I searched 13 crystals that contain germanium for a minimum direct gap of 3.088 eV, allowing 0.100 eV either way, calculating one candidate at a time with HSE06@PBE in GPAW 26.7.0. All structures come from an earlier relaxation with PBEsol, and I used them as they were.

The table below gives the known mean atomic mass of every candidate.

```
candidate   structure  mean atomic mass (u)
Ge3SnTe4           Cm                105.88
SiGe2SnO8         P-1                 35.00
Si3Ge4Sn        I-42m                 61.69
Ge3SnO8            C2                 38.72
GeC              R-3m                 42.32
Zr3Si2GeN8         Pm                 36.75
HfSiGe4N8         R3m                 43.51
Si5Ge3             Cm                 44.79
Ge3SnO8            P2                 38.72
SiGeS2O2           C2                 32.81
GeSnSeS        Pmc2_1                 75.59
NbInGe2O6      P4/mmm                 44.90
Si3Ge            Imm2                 39.22
```

The choice of candidates follows earlier results for crystals that contain germanium: there, those whose mean atomic mass is higher mostly have a minimum direct gap that is smaller.

The search began with GeC, which gave a minimum direct gap of 2.647 eV. To bring the value up, I turned to a crystal with a lower mean atomic mass. That was SiGe2SnO8, at 35.00 u, which gave 3.693 eV. Following a straight line through the last two results leads to a mean atomic mass of about 39.23 u. I ran Si3Ge, the nearest remaining candidate at 39.22 u, and obtained 1.146 eV. Too low. I picked Zr3Si2GeN8 next, with a lower mean atomic mass of 36.75 u, and obtained 3.057 eV. The value is close enough to 3.088 eV, so this crystal is the one I wanted, found after four runs.